We look for the pressure that brings the mean nearest-neighbour distance of TaNbC2 (P-6) to 2.1584 Å within 0.0009 Å, calculating with PBE in VASP 6.6.1. Calculations are available only at the following settings: 0, 2.5, 5, 7.5 and 10 GPa.

The first run, at 0 GPa, gives 2.1669 Å. Because pressure usually brings the atoms closer together, a result that is too high tells us which side to search next. The protocol takes 2.5 GPa and obtains 2.1617 Å. A linear estimate from the last two points puts the target near 4.1 GPa, so the run is made at 5 GPa, the closest setting available, and gives 2.1579 Å. With this the target of 2.1584 Å is met within the tolerance, and the search is complete.